For AlGaIn2Sb4 (Pmm2), the share of Sb replaced by As is to be found at which the density comes to 5.12 g/cm³ ± 0.01 g/cm³. Each setting is calculated with PBEsol in VASP 6.6.1. Within this protocol, a run can be made at each of 0, 25, 50, 75 and 100 %, and at no setting outside this list.

Starting at 50 %, the result is 5.24 g/cm³. The result exceeds the target. With only one run the direction is unclear, so 75 % is tried as a second point and gives 5.21 g/cm³. The last step went the right way but not far enough, so the next run is at 100 %, further on. It gives 5.12 g/cm³. The deviation from the target is now within the tolerance. The search therefore ends after three runs.